Let's search 12 crystals that contain carbon for one whose density comes to 13.3 g/cm³, within 0.4 g/cm³, calculating one candidate at a time with r2SCAN in VASP 6.6.1. Here is the mean atomic mass of each candidate, which is already known:

| candidate | structure | mean atomic mass (u) |
|---|---|---|
| Ta2C | R-3m | 125 |
| CdSb2C | P-4m2 | 92 |
| ZrC | rock salt | 52 |
| H4CO | P1 | 5 |
| Se2C | Cmce | 57 |
| HfC | CsCl type | 95 |
| SiC3 | R3m | 16 |
| Be2C | antifluorite | 10 |
| ZnSb2C | P-4m2 | 80 |
| Os2C3 | P-3m1 | 83 |
| LaC2 | I4/mmm | 54 |
| SiC3 | P-4m2 | 16 |

Going by earlier results for crystals that contain carbon, those whose mean atomic mass is higher mostly have a density that is higher. That steers the next pick. We start with Be2C, whose density comes out as 2.5 g/cm³. The result lies below the target. The next candidate therefore has a higher mean atomic mass, namely HfC at 95 u, and gives 13.3 g/cm³. So this is the crystal we were looking for.